Finding the pressure that gives ZrMoN2 (P-3m1) a desired volume per atom

For ZrMoN2 (P-3m1), the pressure is sought at which its volume per atom comes to 11.30 Å³, within 0.01 Å³, by means of MACE-MPA-0 calculations performed with MACE. Calculations are available only at 0, 2.5, 5 and 7.5 GPa, so the answer can be given only in terms of these settings.

Starting at 0 GPa, the first run returns 11.40 Å³. The value obtained so far is too high, and since pressure lowers the volume per atom, the next run was placed at 2.5 GPa, which gave 11.30 Å³. The result is thus within the tolerance, which concludes the search after two runs.